Exercise: at which strain along [001] under uniaxial stress does the minimum direct gap of ZrHfPb2O6 (Pmm2) reach 2.54 eV, within 0.01 eV? We answer this with calculations using PBE in VASP. Only the following settings can be computed: -1.6, -0.8, 0, +0.8 and +1.6 %.

Start with 0 %. The calculation returns 2.46 eV. This is too low. One run does not show which way to go. So a second run is made at +0.8 %. It gives 2.50 eV.

A straight line through the last two runs reaches the target at about +1.60 %. The nearest setting available is +1.6 %. It gives 2.53 eV. The result lies within the tolerance. We are done after three runs.